Here is the search for a minimum direct gap of 1.8 eV, within 0.1 eV, among 12 films that contain tin. The minimum direct gap was calculated for one candidate at a time, with PBEsol in GPAW.

From earlier calculations, the mean nearest-neighbour distance of each candidate is as follows:

| candidate | crystal structure | film | mean nearest-neighbour distance (Å) |
|---|---|---|---|
| Cs2SnBr6(111) | Fm-3m | 6.2 Å | 2.857 |
| SnPb2Se3(11-20) | P-3m1 | 4.3 Å | 2.771 |
| ZnSnP2(110) | I-42d | 8.0 Å | 2.376 |
| Sr2TiSnO6(100) | I4/m | 5.6 Å | 2.005 |
| Sn4Pb2Te3Se3(110) | P2/m | 7.6 Å | 2.824 |
| Ge2SnO6(001) | C2/c | 5.3 Å | 1.799 |
| SnPbTe2(110) | P4/mmm | 9.5 Å | 3.075 |
| HfSnO4(100) | Cmmm | 6.8 Å | 2.001 |
| HfSnS3(010) | Pnma | 5.5 Å | 2.454 |
| SnO2(001) | Pa-3 | 10.2 Å | 2.033 |
| SnPb2TeSe2(100) | Imm2 | 8.7 Å | 2.840 |
| Mg5Zn3Sn2O10(11-20) | – | 8 Å, Sn at the surface | 1.952 |

Among films that contain tin, a larger mean nearest-neighbour distance usually goes with a smaller minimum direct gap, at least in earlier results. That steered which candidates I picked.

The first candidate was Mg5Zn3Sn2O10(11-20), with a minimum direct gap of 2.6 eV.

That is too high, so the next candidate had a larger mean nearest-neighbour distance: ZnSnP2(110), at 2.376 Å. It gave 1.1 eV.

Going by a straight line through the last two results, the target should lie at a mean nearest-neighbour distance near 2.178 Å. I chose SnO2(001) (2.033 Å), the closest of those not yet tried, and got 0.7 eV.

The result for SnO2(001) moved away from the target, against the rule of thumb, so the mean nearest-neighbour distance is clearly not all that counts. Being below the target, this pointed towards a smaller mean nearest-neighbour distance, so I took HfSnO4(100) next, with a mean nearest-neighbour distance of 2.001 Å, and got 1.8 eV.

With 1.8 eV, HfSnO4(100) is within range of 1.8 eV, which ended the search after four runs.